Finding a crystal of the required band gap among crystals that contain sulfur

We are looking for a crystal with a band gap of 1.0 eV, give or take 0.1 eV, among 12 crystals that contain sulfur. Each candidate is calculated in turn with HSE06@PBE, using GPAW 26.7.0. The geometries used here come from an earlier relaxation with PBE. Known values of mean atomic mass for all candidates:

```
candidate          mean atomic mass (u)
MgZn6CdS8 (P-42m)                 49.09
Zn2CdS3 (Imm2)                    56.56
Pb6SeS5 (P2/m)                   123.54
Be4SeS3 (P-43m)                   26.40
Rb2LaLuS4 (C2/m)                  76.63
Cd4TeSe2S (Pmm2)                  95.91
Cd3SeS2 (P3m1)                    80.05
Mg5ZnS6 (R3)                      31.61
MgCd2S3 (P6_3mc)                  57.55
Zn3SeS2 (C222)                    56.54
CaAl4PbS8 (P422)                  43.69
Mg3Se2S (I-4m2)                   43.82
```

As a guide: in earlier results for crystals that contain sulfur, a higher mean atomic mass usually came with a smaller band gap.

1. First up is Cd3SeS2, which gives 1.5 eV.
2. As the result is above the target, the next candidate should have a higher mean atomic mass. Cd4TeSe2S, at 95.91 u, comes out at 1.0 eV.

This crystal meets the target of 1.0 eV, so no further candidates need checking.